Goal: find the biaxial strain in the (0001) plane at which the density of La3AgGeS7 (P6_3) reaches 4.90 g/cm³, within 0.01 g/cm³. Calculations with PBE in VASP 6.6.1. We can compute at -2, -1, 0, +1 and +2 %, and at no setting in between.

Run 1: +1 %, result 4.79 g/cm³. Current result: too low. Because stretching a crystal usually lowers its density, -1 % is the setting to try next. The run gives 4.90 g/cm³. That meets the target of 4.90 g/cm³ within tolerance. Search closed after two runs.